The strain along [0001] under uniaxial stress giving a volume per atom of 11.45 Å³ ± 0.01 Å³ for Si7SnC8 (P3m1) is sought. Runs are made with GFN1-xTB in tblite. No settings other than -3, -2, -1 and 0 % can be run.

The search begins at -2 %, which gives 11.37 Å³.

Result so far: too low. It is known that stretching a crystal usually gives it more volume. Accordingly, -1 % was run next and gave 11.45 Å³. This is within the tolerance, and the search ends.